The task here is to find the share of P replaced by As at which the maximum zone-centre vibration frequency of Al3InP4 (I-42m) comes to 367.39 cm⁻¹, within 4.00 cm⁻¹. We answer it by calculation with PBEsol in the unnamed code. Calculations are available only at the following settings: 0, 25, 50, 75 and 100 %.

Starting at 0 %, we find 442.97 cm⁻¹. The first run used a setting at one end of the available range, and its value came out too high. Only the settings on one side of it therefore remain, and the next is 50 %, which gives 428.77 cm⁻¹. The step was in the right direction but too short. A run further on, at 100 %, gives 365.96 cm⁻¹. With this result inside the tolerance, the search is complete. It took three runs.